## A wanted band gap among crystals that contain indium

The question is which of 10 crystals that contain indium comes within 0.07 eV of a band gap of 0.49 eV. Calculations with SCAN in VASP check one candidate at a time. All structures were relaxed with PBEsol before these calculations. The mean atomic mass of every candidate is already known:

\begin{tabular}{lrr}
\hline
candidate & structure & mean atomic mass (u) \\
\hline
Zr3InN4 & Pm-3m & 55.6 \\
Ga2InAs2P & I-4m2 & 72.5 \\
GaIn4Sb2P3 & R3m & 86.5 \\
In2AsN & I-42d & 79.6 \\
InGaZnO4 & R3m & 44.8 \\
InAgAuPd3 & P3m1 & 123.2 \\
ScInN2 & I-42d & 46.9 \\
ScIn3B2N6 & Cm & 41.3 \\
AlIn2AsP2 & P3m1 & 65.6 \\
GaInSbP & Pmm2 & 84.3 \\
\hline
\end{tabular}

Among crystals that contain indium, earlier results show that a higher mean atomic mass mostly goes with a smaller band gap. This guides the choice. The first calculation treats AlIn2AsP2 and yields 1.08 eV. That is too high, so the next candidate has a higher mean atomic mass: GaInSbP, at 84.3 u. It gives 0.00 eV. From a straight line through the last two points, the target falls at a mean atomic mass of about 75.8 u. We take Ga2InAs2P (72.5 u), the nearest one left, and get 0.68 eV. The last two results, joined by a straight line, call for a mean atomic mass near 75.8 u. Among the candidates left, In2AsN at 79.6 u comes nearest and gives 0.00 eV. No candidate is left to try in the range that matters. The rule guiding the search, together with the results so far, puts the mean atomic mass of the wanted crystal between 72.5 u and 79.6 u. The closest value so far is 0.68 eV, for Ga2InAs2P. The search ends here.